At which pressure does the mean nearest-neighbour distance of Fe4Co3Rh (P4/mmm) come to 2.4368 Å, within 0.0020 Å? This is determined from PBEsol calculations carried out in the unnamed plane-wave code. Within the present scheme, calculations are possible exclusively at 0, 3, 6 and 9 GPa.

A first calculation at 6 GPa gives 2.4273 Å. The current value is too low. It is known that pressure usually brings the atoms closer together. The search therefore moves to 3 GPa, which yields 2.4377 Å. Since this is within the tolerance, the search terminates here, having required two runs. The setting at which the value would be exactly 2.4368 Å is estimated by interpolation as about 3.26 GPa.